We look for the shear strain between [1-100] and [0001] at which TiNbCN (R3m) has a mean nearest-neighbour distance of 2.150 Å, within 0.001 Å, and run MACE-MPA-0 calculations in MACE to find it. Only 0, +1.12, +2.25 and +3.38 % are available as settings for the runs.

We start at 0 % and get 2.159 Å. Our first run sits at an extreme setting, and its value comes out too high. Only settings on one side remain, so we try +1.12 % next, which gives 2.150 Å. With this result inside the tolerance, the search is complete.